Search among crystals of space group P6/mmm that contain zinc for a crystal with a set formation energy

It is to be found which of 10 crystals of space group P6/mmm that contain zinc reaches a formation energy of −0.234 eV/atom to within 0.040 eV/atom. For this, PBEsol calculations in the unnamed plane-wave code are run on one candidate at a time.

The following table lists the volume per atom of the candidates, taken from earlier calculations.

```
candidate	volume per atom (Å³)
ZnCo	13.8
LaZn3C2	13.3
LaZn5	17.4
YZn3C2	12.6
SrZn2Cu3	16.3
ScZn3C2	11.9
TbYZn4	19.2
SrZn3Cu2	16.8
Mn3ZnGe2	14.3
ZnC6	15.2
```

For crystals of space group P6/mmm that contain zinc, it is known from earlier results that a larger volume per atom mostly goes with a lower formation energy. Candidates are chosen with this in mind. A first calculation was made for YZn3C2, giving 0.595 eV/atom. The last result lies above the target, which points to a crystal with a larger volume per atom. TbYZn4, at 19.2 Å³, produces −0.378 eV/atom. A straight line through the last two results puts the target at a volume per atom of about 18.2 Å³. Of the remaining candidates, LaZn5 comes nearest (17.4 Å³), and it gave −0.308 eV/atom. Drawing a straight line through the last two results gives a volume per atom of about 15.5 Å³ for the target. Among those left, ZnC6 (15.2 Å³) is nearest, and it yielded 0.186 eV/atom. According to a straight line through the last two results, a volume per atom of about 17.1 Å³ is needed. The nearest remaining candidate, SrZn3Cu2 (16.8 Å³), gave −0.165 eV/atom. The search has been concluded without a match. On the basis of the results obtained so far and the rule used to guide the search, the wanted crystal is expected to have a volume per atom between 16.8 Å³ and 17.4 Å³, but none of the untried candidates falls in that range. The closest result, −0.165 eV/atom, was obtained for SrZn3Cu2.